Among 9 crystals of four elements, we searched for one with an elastic constant C12 of 107.20 GPa, within 1.00 GPa, calculating one candidate at a time with SIESTA at the LDA level.

From earlier calculations, the formation energy is available for all candidates. These values are listed below.

| candidate | structure | formation energy (eV/atom) |
|---|---|---|
| AlCd2AgSe4 | I-42m | −0.54 |
| GaInAsN | P3m1 | −0.27 |
| MgCu2SiS4 | I-42m | −0.83 |
| BaNiAgP2 | I-4m2 | −0.54 |
| MgZnPI | P3m1 | −0.51 |
| SiPbBiSb | R3m | 0.24 |
| SrAlS2F | P4/mmm | −2.38 |
| AlCd2AgS4 | I-42m | −0.78 |
| Ba2TaPO6 | P4/mmm | −2.98 |

For crystals of four elements, earlier results indicate that the elastic constant C12 is mostly lower where the formation energy is higher. We use this to guide the choice.

For the first candidate, GaInAsN, the calculation gives 73.18 GPa.

As the result is too low, MgCu2SiS4 was taken next because of its lower formation energy, −0.83 eV/atom, and it gives 81.57 GPa.

On a linear estimate from the two most recent results, the target corresponds to a formation energy near −2.54 eV/atom. The closest remaining candidate is SrAlS2F, at −2.38 eV/atom. Its result is 66.08 GPa.

For SrAlS2F, the result moved away from the target rather than toward it, indicating that more than the formation energy is at play. As the result is too low, Ba2TaPO6 was taken next because of its lower formation energy, −2.98 eV/atom, and it gives 107.90 GPa.

This crystal is therefore the one that was looked for, and the search ends after four runs.